### Search among crystals of space group Cm for a set shear modulus

The search covers 12 crystals of space group Cm, and ends when a candidate with a shear modulus of 76.59 GPa, within 3.00 GPa, is found. Each PBEsol calculation is done in VASP 6.6.1.

Earlier calculations give the following mean nearest-neighbour distance for the candidates:

| candidate | mean nearest-neighbour distance (Å) |
|---|---|
| Ga4Te2SeS3 | 2.363 |
| ZrHfGe2O8 | 1.865 |
| NbAl2SbO8 | 1.860 |
| Ga4Sb2AsP | 2.460 |
| Cs3RbPd2C4 | 2.198 |
| Si2Ge3Sn | 2.436 |
| Mg2ZnHgS4 | 2.398 |
| Al2GaInSbAsP2 | 2.462 |
| Mg4TeS3 | 2.488 |
| Mg2TeSe | 2.632 |
| NaLiSi4N6 | 1.798 |
| ZnCdSe2 | 2.493 |

Candidates are picked using a trend seen in earlier results for crystals of space group Cm, where a larger mean nearest-neighbour distance mostly goes with a lower shear modulus.

Ga4Te2SeS3 is tried first and gives 18.99 GPa. As the result is too low, the search moves to a smaller mean nearest-neighbour distance, choosing NbAl2SbO8 (1.860 Å). This gives 75.94 GPa. With this result the crystal sought has been found, and the search ends.